The question is which of 10 films with (10-10) faces has a surface energy of 0.5 J/m², within 0.1 J/m². The surface energy is calculated for one candidate at a time with EAM in LAMMPS 22 Jul 2025.

For each candidate, the table below gives the mean nearest-neighbour distance obtained in previous calculations.

| candidate | crystal structure | film | mean nearest-neighbour distance (Å) |
|---|---|---|---|
| AgAu(10-10) | R-3m | 5.9 Å | 2.75 |
| Ag2Au7(10-10) | P-31m | 8.6 Å | 2.75 |
| Fe2Ni(10-10) | P-3m1 | 14.0 Å | 2.38 |
| Ag2Pd7(10-10) | P-31m | 8.3 Å | 2.69 |
| Cu2Ag(10-10) | P-3m1 | 11.7 Å | 2.54 |
| Mg5Pb(10-10) | P-62m | 9.6 Å | 3.19 |
| CoAg(10-10) | R-3m | 4.7 Å | 2.52 |
| MgAl(10-10) | R-3m | 6.2 Å | 2.89 |
| Fe3Co3NiPd2(10-10) | P31m | 11.5 Å | 2.49 |
| CuPt(10-10) | R-3m | 4.7 Å | 2.51 |

In earlier results for films with (10-10) faces, the mean nearest-neighbour distance and the surface energy mostly move in opposite directions, a larger mean nearest-neighbour distance corresponding to a lower surface energy. This trend directs the search.

The first candidate is CuPt(10-10), whose surface energy comes out as 2.6 J/m².

The value lies above the target. Choosing a larger mean nearest-neighbour distance, the next candidate is Mg5Pb(10-10) at 3.19 Å, giving 0.5 J/m².

This is the crystal that was looked for, and the search stops here.